Which of 9 crystals of space group P-4m2 that contain tellurium has a band gap of 1.8 eV, within 0.1 eV? We calculate the band gap for one candidate at a time, with PBEsol in VASP 6.6.1.

Here is the formation energy of each candidate, as known from earlier calculations.

\begin{tabular}{lr}
\hline
candidate & formation energy (eV/atom) \\
\hline
Pr2TaSbTe2 & -0.64 \\
Cd4Te3Se & -0.41 \\
Mg3CdTe4 & -0.71 \\
AgInTe2 & -0.21 \\
ZnPbTe2 & -0.18 \\
Zn4Te3Se & -0.45 \\
NaMgCuTe2 & -0.43 \\
Hg2TeSe & -0.16 \\
Al3CuAs2Te2 & -0.35 \\
\hline
\end{tabular}

Earlier results for crystals of space group P-4m2 that contain tellurium show that those with a higher formation energy mostly have a smaller band gap. We use this to guide the choice.

The first candidate is AgInTe2. Its band gap comes out as 0.0 eV. Below the target. Next comes Mg3CdTe4, with a lower formation energy of -0.71 eV/atom. It gives 1.8 eV. This crystal fits the target of 1.8 eV. We end the search here.